For AlRu (CsCl type), the task is to tune the biaxial strain in the (001) plane until the in-plane stress is 4.1 GPa to within 0.8 GPa. The calculations were done with MACE-MPA-0 in MACE. We can only run at -2, -1, +1 and +2 %, which means the closest match among those is the best we can report.

Starting at +2 %, the result is 7.4 GPa. As the value is too high and more stretching needs more tensile stress, the search shifts to −1 %. That run gave −4.1 GPa. From the last two runs, a linear estimate gives about +1.1 %. The next run is at +1 %, the closest setting available, and it gives 3.9 GPa. That's within the tolerance, so the search is done.